The question here is at which biaxial strain in the (001) plane the maximum zone-centre phonon frequency without LO shift of GeSnO4 (Cmmm) reaches 755 cm⁻¹, within 1 cm⁻¹. Calculations with PBEsol in VASP 6.6.1 are used to answer it. Calculations are available only at the following settings: -0.5, 0, +0.5 and +1 %.

The search opens with a run at 0 %, which gives 773 cm⁻¹. The value is too high, and the direction to move is not yet known, so a second run follows at -0.5 %. It yields 783 cm⁻¹.

Following a straight line through the previous two results leads to about +0.90 %, so the next run is at +1 %. It gives 755 cm⁻¹. Since this agrees with 755 cm⁻¹ within the tolerance, the search is complete after three runs.